Finding a crystal with a given maximum zone-centre phonon frequency without LO shift among crystals of three elements

Among 15 crystals of three elements, one with a maximum zone-centre phonon frequency without LO shift of 357.44 cm⁻¹ to within 20.00 cm⁻¹ was sought. Candidates were calculated one at a time with PET-OMat-S in UPET 0.3.1. Listed below is the mean nearest-neighbour distance for each candidate, as known from earlier calculations.

| candidate | structure | mean nearest-neighbour distance (Å) |
|---|---|---|
| CdCN2 | R-3m | 1.5290 |
| Zr2CoAg | Amm2 | 2.6502 |
| Zr2TaN3 | P-3m1 | 2.2487 |
| BiFeO3 | R3c | 2.0608 |
| Nb3Co7W3 | R3m | 2.5157 |
| MnFePd2 | I-4m2 | 2.6798 |
| AlSbP2 | R3m | 2.4427 |
| TiNb3N4 | P-6m2 | 2.2167 |
| TiAl2Pd3 | P-3m1 | 2.6843 |
| Al5Fe2Ni3 | C2/m | 2.4584 |
| MnNiTe2 | R-3m | 2.7261 |
| CoAu3Sn4 | P2/m | 2.6769 |
| NbV3C4 | Cmmm | 2.1031 |
| Fe4CoNi | Pm | 2.4438 |
| Ni3Cu7Ag2 | P-4m2 | 2.5594 |

The choice of candidates was guided by earlier results for crystals of three elements, in which those with a larger mean nearest-neighbour distance mostly show a lower maximum zone-centre phonon frequency without LO shift. First in line is CdCN2, yielding 2026.94 cm⁻¹. As the value is above the target, TiAl2Pd3 is chosen next for its larger mean nearest-neighbour distance of 2.6843 Å, and it gives 257.72 cm⁻¹. A linear estimate from the last two results places the target near a mean nearest-neighbour distance of 2.6192 Å, so Zr2CoAg, at 2.6502 Å the closest among those left, is calculated next. It yields 196.98 cm⁻¹. Against the expectation from the mean nearest-neighbour distance, Zr2CoAg moves the result away from the target, showing that other factors matter as well. Since the value falls short, a candidate with a smaller mean nearest-neighbour distance comes next. That is Ni3Cu7Ag2 (2.5594 Å), which gives 246.24 cm⁻¹. A straight line through the last two results puts the target at a mean nearest-neighbour distance of about 2.3544 Å. Of the remaining candidates, AlSbP2 comes nearest (2.4427 Å) and gives 463.92 cm⁻¹. From a straight line through the two most recent results, the target corresponds to a mean nearest-neighbour distance of roughly 2.4998 Å. The nearest remaining candidate, Nb3Co7W3 (2.5157 Å), gives 350.36 cm⁻¹. This matches 357.44 cm⁻¹ within the tolerance, and the search ends with this crystal.